Which of 9 point defects in crystals that contain silicon has a maximum gap near the Fermi level of 3.758 eV, within 0.100 eV? Candidates were calculated one after another with r2SCAN in the unnamed plane-wave code. As a starting point, the following table gives the change in volume per atom of each candidate from earlier calculations.

| candidate | crystal structure | defect | change in volume (%) |
|---|---|---|---|
| MgSiO3 | Cmcm | 25% Bi | 28.399 |
| InCuSiSe4 | I-4 | Ga-doped, cell of 35 atoms | 0.218 |
| Ag2HgSiTe2Se2 | C2 | Li-doped, cell of 32 atoms | -0.863 |
| Si2N2O | Cmc2_1 | H-doped, cell of 60 atoms | 0.780 |
| ZnCdSi2As4 | I-4 | Ag-doped, cell of 40 atoms | -0.481 |
| K6Si2O7 | P2_1/c | Cl-doped, cell of 30 atoms | 7.986 |
| BaCuSi2P3 | P2_1/m | Ag-doped, cell of 42 atoms | 1.013 |
| La2Si2O7 | P2_1/m | 12.5% Bi | 1.738 |
| Bi2SiO5 | Cmc2_1 | Se-doped, cell of 32 atoms | 6.797 |

Guided by earlier results for point defects in crystals that contain silicon, candidates were chosen on the basis that a larger change in volume per atom mostly goes with a larger maximum gap near the Fermi level among them.

Starting with Ga-doped InCuSiSe4, we obtain a maximum gap near the Fermi level of 1.441 eV. With the value below the target, we turned to Cl-doped K6Si2O7, whose change in volume per atom is larger at 7.986 %, giving 3.689 eV. Accordingly, this is the crystal being sought, found after two runs.